Searching crystals that contain indium for a chosen density

Which of 14 crystals that contain indium has a density of 5.04 g/cm³, within 0.20 g/cm³? We calculate the density for one candidate at a time, with PBE+SOC in VASP. We start from the mean atomic mass, which is known for all candidates:

| candidate | structure | mean atomic mass (u) |
|---|---|---|
| In2AsP | R3m | 83.9 |
| InP | zinc blende | 72.9 |
| InBPN | P3m1 | 42.7 |
| InCu3 | Cu3Au type | 76.4 |
| Al3In | Cu3Au type | 48.9 |
| In2Au | antifluorite | 142.2 |
| InN | wurtzite | 64.4 |
| InAs | zinc blende | 94.9 |
| InSb | zinc blende | 118.3 |
| InAg3 | Cu3Au type | 109.6 |
| InAu3 | Cu3Au type | 176.4 |
| In2O | Pn-3m | 81.9 |
| Ga2InN3 | P3m1 | 49.4 |
| In2Pt | antifluorite | 141.6 |

Earlier results for crystals that contain indium show a pattern. Those with a higher mean atomic mass mostly have a higher density. We use this to choose the next candidate. The first candidate is InAu3. Its density comes out as 15.58 g/cm³. The result is too high. A crystal with a lower mean atomic mass should help. We choose InBPN, at 42.7 u, and get 5.02 g/cm³. So this is the crystal we were looking for.